Calculations with HSE06@PBE in GPAW 26.7.0 were used to find at which strain along [001] under uniaxial stress the band gap of AlGaO3 (Cm) came to 4.90 eV, within 0.01 eV. Before these calculations, all structures had been relaxed using PBEsol. The available settings were limited to -1.5, 0, +1.5 and +3 %, and no runs were made at other values.

A first calculation at +3 % yielded 4.83 eV.
The first run, at an extreme setting, had fallen short of the target. With only one direction open, 0 % came next. Its result was 4.97 eV.
From the last two runs, a linear estimate placed the target at roughly +1.5 %. The nearest setting available was +1.5 %, which gave 4.90 eV.
With this value inside the tolerance, the search was complete after three runs.